Which of 15 crystals of space group P4/nmm has a Fermi velocity of 4.613 ×10⁵ m/s, to within 0.200 ×10⁵ m/s? Calculations with LDA in SIESTA 5.4.2, one candidate at a time, answer this. The table below gives the mean atomic mass of each candidate, which is already known.

```
candidate	mean atomic mass (u)
CuMo	79.75
AlCu	45.26
RhRu	101.99
TaPd	143.69
CuW	123.69
PdRu	103.75
TaMo	138.45
MnS	43.50
HfAg	143.18
InBi	161.90
NiRu	79.88
IrRu	146.64
CoS	45.50
CoSe	68.95
FeS	43.95
```

Earlier results for crystals of space group P4/nmm show that those with a higher mean atomic mass mostly have a higher Fermi velocity, which guides the choice.

We start with MnS, which gives 2.514 ×10⁵ m/s. Too low, then, so we look for a higher mean atomic mass and pick NiRu (79.88 u). The result is 3.609 ×10⁵ m/s. From a straight line through the last two results, the mean atomic mass we want is about 113.24 u. The nearest remaining candidate is PdRu (103.75 u), giving 4.734 ×10⁵ m/s. That makes this the crystal we were after, and the search is complete.